The task: find the pressure that gives Li2Se (antifluorite) a volume per atom of 16.286 Å³, within 0.100 Å³. We calculate with PBEsol in VASP. Our data set gives results at 0, 1.5, 3 and 6 GPa only.

At 0 GPa the calculation gives 17.525 Å³. Physics points the way here: pressure lowers the volume per atom. With the value too high, we pick 1.5 GPa. The result is 16.851 Å³. A straight line through the last two runs reaches the target at about 2.8 GPa. The nearest available setting is 3 GPa. It gives 16.286 Å³. This lies within the tolerance of the target, so the search ends.